The question is which of 10 crystals of space group Immm that contain copper has a maximum zone-centre phonon frequency without LO shift of 263.8 cm⁻¹, within 4.0 cm⁻¹. The maximum zone-centre phonon frequency without LO shift is calculated with PET-OMat-S in UPET, for one candidate at a time. Below, the volume per atom of each candidate is given. All values stem from earlier calculations.

```
candidate   volume per atom (Å³)
Li2CuO2                     10.0
NiCuAg2Sn2                  18.3
VCu2                        12.2
NiCuPd2Sn2                  16.8
Cu5Br2Cl3                   17.8
Co2Cu3                      11.5
Ni2Cu3                      11.3
CuAgAu2Sn2                  19.8
Cu4AgCl5                    18.0
NiCuAu2Sn2                  18.2
```

For crystals of space group Immm that contain copper, a larger volume per atom mostly goes with a lower maximum zone-centre phonon frequency without LO shift. The search uses this as a guide.

1. The first calculation is for Li2CuO2. Its maximum zone-centre phonon frequency without LO shift is 612.5 cm⁻¹.
2. This is too high. So the next candidate should have a larger volume per atom. It is CuAgAu2Sn2, with a volume per atom of 19.8 Å³. It gives 149.6 cm⁻¹.
3. A straight line through the last two results puts the target at a volume per atom of about 17.4 Å³. Of the candidates left, Cu5Br2Cl3 comes nearest, at 17.8 Å³. It gives 173.2 cm⁻¹.
4. This lies below the target. A crystal with a smaller volume per atom is tried next: VCu2, at 12.2 Å³. The result is 262.8 cm⁻¹.

This crystal is the one sought. The search took four runs.